Finding the biaxial strain in the (001) plane that gives TiTa3Nb2C3 (Cm) a set density of states near the Fermi level

We calculate the density of states near the Fermi level of TiTa3Nb2C3 (Cm) with r2SCAN in VASP at several values of the biaxial strain in the (001) plane until it equals 0.428 states/eV per atom within 0.009 states/eV per atom. Only the settings -1, 0, +1 and +2 % are available for runs.

The first run, at 0 %, gives 0.351 states/eV per atom. The value falls short of the target. A second run at +1 %, to find the direction, gives 0.426 states/eV per atom. This is within the tolerance of the target, so the search ends.